## Finding a wanted maximum zone-centre phonon frequency without LO shift among crystals that contain zinc

Among 13 crystals that contain zinc, one with a maximum zone-centre phonon frequency without LO shift of 869.93 cm⁻¹ is sought. The tolerance is 10.00 cm⁻¹. Candidates are calculated one after the other with rigid-ion Morse in LAMMPS.

Each candidate already has a calculated mean nearest-neighbour distance. The values are as follows.

\begin{tabular}{lrr}
\hline
candidate & structure & mean nearest-neighbour distance (Å) \\
\hline
Mg3ZnSi2O8 & Pmc2\_1 & 1.734 \\
Zn4SiSnO8 & F-43m & 1.841 \\
Zn5NiO6 & P3m1 & 1.964 \\
MnZn5O6 & Cm & 1.965 \\
CaZnO2 & C2/m & 2.100 \\
MgZnO2 & Pmc2\_1 & 1.966 \\
CaZn3O4 & P3m1 & 1.980 \\
MgZn3GeO6 & R3m & 1.942 \\
ZnO & zinc blende & 1.964 \\
MgZnAl4O8 & Cm & 1.872 \\
Ca2Zn3O5 & R3m & 2.012 \\
MgZn6O7 & Cm & 1.964 \\
MgZnO2 & R-3m & 2.097 \\
\hline
\end{tabular}

Earlier results cover crystals that contain zinc. In them, a lower maximum zone-centre phonon frequency without LO shift usually accompanies a larger mean nearest-neighbour distance. That trend guides which candidate comes next.

A first calculation for Ca2Zn3O5 gives 707.88 cm⁻¹.

The value falls short. A smaller mean nearest-neighbour distance should help. MgZnAl4O8 has 1.872 Å and gives 864.56 cm⁻¹.

This crystal is the one sought. The search ends.